# Determination of the biaxial strain in its plane giving a set band gap for BiSbTe2Se (single layer)

Task: find the biaxial strain in its plane at which BiSbTe2Se (single layer) has a band gap of 0.787 eV (tolerance 0.020 eV). Method: PBEsol, in VASP 6.6.1. Runs can be made only at -3, -1.5, 0, +1.5 and +3 %.

The first run is at 0 % and gives 0.677 eV.

The result falls short of the target. To find the direction, a second run is made at -3 %, giving 0.842 eV.

The linear estimate is about -2.0 %, and the nearest setting available is -1.5 %. It gives 0.775 eV.

That meets the target of 0.787 eV within the tolerance, so no further run is needed.